# Matching a required density within a set of crystals of space group Cmm2 that contain oxygen

This search looked for a crystal among 11 crystals of space group Cmm2 that contain oxygen whose density was 9.4 g/cm³ to within 0.1 g/cm³. Each candidate was calculated separately with PBE in Quantum ESPRESSO. The candidates and their known mean atomic mass were as follows.

\begin{tabular}{lr}
\hline
candidate & mean atomic mass (u) \\
\hline
Nb2IrWO8 & 57 \\
HfTiTaNbO8 & 52 \\
HfTiTa2O8 & 60 \\
Hf2TiSiO8 & 47 \\
Zr2TiSiO8 & 32 \\
HfTiV2O8 & 38 \\
HfTiNb2O8 & 45 \\
NbVW2O8 & 53 \\
ZrHf4Pb5O15 & 83 \\
Nb2WMoO8 & 49 \\
Nb2RuWO8 & 50 \\
\hline
\end{tabular}

In earlier results for crystals of space group Cmm2 that contain oxygen, a higher density was mostly found where the mean atomic mass was higher. This trend guided the search.

1. The first calculation, for Nb2RuWO8, gave 7.2 g/cm³.
2. To bring the value up toward the target, HfTiTa2O8 was taken next for its higher mean atomic mass of 60 u. The result was 8.2 g/cm³.
3. Since the last result fell short of the target, ZrHf4Pb5O15 was tried next, as its mean atomic mass of 83 u was higher. It gave 9.4 g/cm³.

This crystal met the tolerance, and the search ended with it. In total, three runs were made.